This part of the work searches over biaxial strain in its plane for BiSb3Te3S3 (single layer) until its film height matches 7.095 Å to within 0.030 Å, using PET-OMat-S+D3(BJ) calculations in UPET. The available settings are 0, +1.5, +3 and +6 %, and nothing in between can be run.

Starting from +6 %, we get 6.549 Å. A value that is too low from the very end of the range narrows things down to one side. Our next run therefore used +3 %, and it returned 6.820 Å. A linear estimate from the last two runs points to about 0.0 %. The nearest available setting is 0 %, and it gives 7.113 Å. This is close enough to the target of 7.095 Å, and we stop after three runs.

For reference, the full set of runs follows in the order they were carried out.

\begin{tabular}{lr}
\hline
strain (\%) & height (Å) \\
\hline
6 & 6.549 \\
3 & 6.820 \\
0 & 7.113 \\
\hline
\end{tabular}